Picking out a crystal of wanted density from crystals that contain iodine

Among 14 crystals that contain iodine, we look for a density of 3.431 g/cm³ within 0.200 g/cm³. Candidates are run one after another with PBE+D3(BJ) in CP2K. Each candidate's mean atomic mass is known beforehand and given below.

```
candidate          mean atomic mass (u)
RbGeIBr2 (P4/mmm)                 88.96
LiIO4 (I4_1/a)                    32.97
NaMgHI2 (P2/m)                    60.42
ZnHgSbI (P3m1)                   128.66
NaLuBiI (P4/mmm)                 133.46
RbSnIBr2 (P4/mmm)                 98.18
BiSI (Pnma)                      122.65
MgInTe2I (P2/m)                  104.25
Na2IBr (P4/mmm)                   63.20
Ca4SbI5 (I4/mmm)                  91.66
BaPbIClF2 (Pm)                    90.81
AgAuICl (Pmm2)                   116.80
SrPbPI (Pmm2)                    113.17
NaIF2 (R-3m)                      46.97
```

For crystals that contain iodine, earlier results mostly pair a higher mean atomic mass with a higher density. Candidates are picked with this in mind.

We start with Ca4SbI5, which gives 3.740 g/cm³. Above target, so we choose a lower mean atomic mass. RbGeIBr2 (88.96 u) gives 4.175 g/cm³. The result of RbGeIBr2 moved away from the target, against the rule of thumb, so mean atomic mass is not all that counts. The search continues. With the result too high, we turn to Na2IBr, which has a lower mean atomic mass (63.20 u). Result: 3.577 g/cm³. This crystal is the one sought, so the search ends after three runs.